Identifying a crystal with the required band gap among crystals that contain oxygen

Among 11 crystals that contain oxygen, which one has a band gap of 2.68 eV, to within 0.10 eV? Candidates are calculated one after the other with PBE+D3 in CP2K 2026.2.

The known values of mean atomic mass for the candidates are given below.

```
candidate  structure  mean atomic mass (u)
Bi2S2O        P4/nmm                   100
Ge2CO2         I-4m2                    38
Ag2CO3        P2_1/m                    46
Li2H2SeO5       P2_1                    17
ZnCdSn2O6         Cm                    51
Ca5Te4O       I4/mmm                    73
HgGeO3           R32                    64
Ba2HgB2O6       R-3m                    54
As4S3O3           C2                    44
CaMgO2        P4/mmm                    24
GeSnO4            C2                    43
```

Earlier results for crystals that contain oxygen show that those with a higher mean atomic mass mostly have a smaller band gap. This relation is used to guide the choice of candidates. Ge2CO2 is taken as the first candidate. The calculated band gap is 1.38 eV. This is too low, so a crystal with a lower mean atomic mass is chosen next: Li2H2SeO5, with a mean atomic mass of 17 u. It gives 3.80 eV. On a linear estimate from the last two results, the target corresponds to a mean atomic mass of about 27 u. The candidate nearest to this is CaMgO2, at 24 u, and the calculation gives 2.98 eV. After three runs, the workflow stops with no result in the required range. The selection rule, applied to the values computed so far, indicates a mean atomic mass between 24 u and 38 u for the wanted crystal. None of the candidates not yet computed lies in this range. The value closest to it is 2.98 eV, obtained for CaMgO2.